At which biaxial strain in the (001) plane does the volume per atom of AlGa3InSb5 (Imm2) come to 29.87 Å³, within 0.07 Å³? We answer this with PBE+D4 runs in CP2K 2026.2. The only settings we can calculate are -2.4, -1.2, 0, +1.2 and +2.4 %.

We begin with 0 %, which yields 30.27 Å³.

The current value is too high. Because stretching a crystal usually gives it more volume, the search continues with -1.2 % and gets 29.89 Å³. The value is close enough to 29.87 Å³, so the search closes after two runs.